Finding the strain along [0001] under uniaxial stress that gives ScInN2 (R-3m) a target volume per atom

Using optB88-vdW in SIESTA, I searched for the strain along [0001] under uniaxial stress that gives ScInN2 (R-3m) a volume per atom of 12.049 Å³, within 0.020 Å³. Runs were possible only at -4.5, -3, -1.5 and 0 %, so the answer is limited to these settings.

The first run, at 0 %, gives 12.361 Å³. Because stretching a crystal usually gives it more volume and the current value is too high, the next setting to try is -1.5 %. It gives 12.247 Å³. Drawing a straight line through the last two results, I expect the target at about -4.1 %. At -4.5 %, the nearest setting, I get 12.037 Å³. It meets the target of 12.049 Å³ within the tolerance, so I made no further runs.

For reference, here are all of these runs in the order in which I carried them out.

| strain (%) | volume per atom (Å³) |
|---|---|
| 0 | 12.361 |
| -1.5 | 12.247 |
| -4.5 | 12.037 |